### Finding a crystal with a chosen minimum direct gap among crystals that contain niobium

Using LAK calculations in VASP 6.6.1, one crystal at a time, we look among 11 crystals that contain niobium for a minimum direct gap of 4.120 eV, within 0.100 eV. We start from structures that had already been relaxed with PBEsol. Each candidate is listed below together with its mean atomic mass, which is known beforehand.

| candidate | structure | mean atomic mass (u) |
|---|---|---|
| SrZr2Nb2Pb2O12 | R-3m | 56 |
| LiNbO3 | R3c | 30 |
| RbNbO3 | Amm2 | 45 |
| LaNbO4 | Pmn2_1 | 49 |
| K2TaNbO6 | P4/mmm | 45 |
| TaNb2VO10 | Pm | 41 |
| Li4YNbO6 | C2 | 25 |
| NbGaC2 | P6_3mc | 47 |
| TaNb2BiO10 | P-4 | 53 |
| Nb2AgBiO6 | Pmm2 | 60 |
| ScNbPb2O6 | P4/mmm | 65 |

Earlier results for crystals that contain niobium show that mean atomic mass and minimum direct gap mostly move in opposite directions, so that a higher mean atomic mass tends to go with a smaller value of minimum direct gap. We use this to guide the choice among the candidates. We start with SrZr2Nb2Pb2O12, for which the calculation gives 2.838 eV. We are below the target and therefore move to a lower mean atomic mass. For RbNbO3, at 45 u, we find 3.525 eV. This is too low, so we turn to a crystal with a lower mean atomic mass: LiNbO3, whose mean atomic mass is 30 u. It gives 4.093 eV. This is the crystal we were looking for, and it took three runs to find it.